r2SCAN calculations in VASP 6.6.1, one candidate at a time, are used to find which of 10 films with (100) faces has an ionisation energy of 2.930 eV to within 0.100 eV. The table lists the band gap of each candidate, taken from earlier calculations.

```
candidate,crystal structure,film,band gap (eV)
PbSbS2Br(100),C2/m,6.8 Å,0.57
Ca4P2O(100),I4/mmm,11.3 Å,0.43
CdPb2S3(100),Immm,8.0 Å,1.65
Sr2TiSnO6(100),P4/mbm,11.3 Å,2.95
RbKS3(100),Cmc2_1,11.0 Å,1.75
YSc2InN4(100),I4/mmm,9.3 Å,1.38
AlInAsP(100),Pmn2_1,8.2 Å,1.72
Al4InSb4P(100),I-4,19.2 Å,0.81
Ga2O3(100),C2/m,17.9 Å,2.87
SiC(100),C2/m,19.9 Å,0.74
```

In earlier results for films with (100) faces, band gap and ionisation energy mostly rise together: a larger band gap goes with a higher ionisation energy. The next candidate is chosen on that basis.

Starting with CdPb2S3(100): 4.821 eV. Too high, so a crystal with a smaller band gap is next: Ca4P2O(100) (band gap 0.43 eV). It gives 2.956 eV. The result is close enough to 2.930 eV, and the search ends with this crystal.